Calculations with HSE12s in the unnamed code are used to find, among 15 crystals of space group P4/mmm, a crystal whose density equals 5.094 g/cm³ to within 0.400 g/cm³. Only one candidate is calculated at a time. The mean atomic mass of each candidate is already known and is listed in the following table.

| candidate | mean atomic mass (u) |
|---|---|
| Sr2Ti2O5 | 39 |
| Pt2B | 134 |
| In4CuPd | 105 |
| Al3NiRu2 | 57 |
| Al4GaIr5 | 114 |
| Ti3In | 65 |
| Ta3In | 164 |
| In2SeS | 85 |
| CaYFe2O5 | 36 |
| SrYFe2O5 | 41 |
| Nb3In | 98 |
| BaYFe2O5 | 46 |
| Al3NiAg2 | 59 |
| In4CoPd | 104 |
| InMo3 | 101 |

In earlier results for crystals of space group P4/mmm, the mean atomic mass and the density mostly increase together. This relation, limited to crystals of space group P4/mmm, served as a guide in the search.

A first calculation is performed for BaYFe2O5 and yields a density of 6.095 g/cm³.

As the value exceeds the target, a candidate with a lower mean atomic mass is chosen, namely CaYFe2O5 (36 u), which yields 4.926 g/cm³.

This crystal is thus the one sought, and no further candidates were calculated. In total, two runs were made.